This search looks for the strain along [100] under uniaxial stress that gives MoSi2C3 (Imm2) a mean nearest-neighbour distance of 1.907 Å, within 0.001 Å. Each run is a calculation with PBE in VASP. The calculations could be run only at -2.25, -1.5, -0.75 and 0 %.

We start at 0 %. The result is 1.913 Å. The value stands too high at this point. Because stretching a crystal usually moves its atoms apart, the right move is clear. The search goes to −0.75 %. There it finds 1.910 Å. By a linear estimate, the target lies near −1.50 %. The next run uses the closest setting, −1.5 %. It returns 1.907 Å. The value falls within the tolerance. With three runs, the search is complete.

Here are all the runs, in the order they were carried out.

| strain (%) | mean nearest-neighbour distance (Å) |
|---|---|
| 0 | 1.913 |
| −0.75 | 1.910 |
| −1.5 | 1.907 |